# Ionisation energy of YScAlN3 (P3m1) as a function of thickness of a film with (11-20) faces

I ran PBEsol in Quantum ESPRESSO to find the thickness of a film with (11-20) faces at which YScAlN3 (P3m1) reaches an ionisation energy of 3.485 eV. The tolerance was 0.010 eV. The runs are limited to 4.8, 6.4, 8 and 9.5 Å.

The first run, at 8 Å, gives 3.217 eV.
The result falls short of the target. One run can't tell me which way to move, so I tried 9.5 Å as well. It came out at 3.211 eV.
Wrong direction. At 4.8 Å, on the other side, the result is 3.482 eV.
This is close enough to 3.485 eV. The search ends after three runs.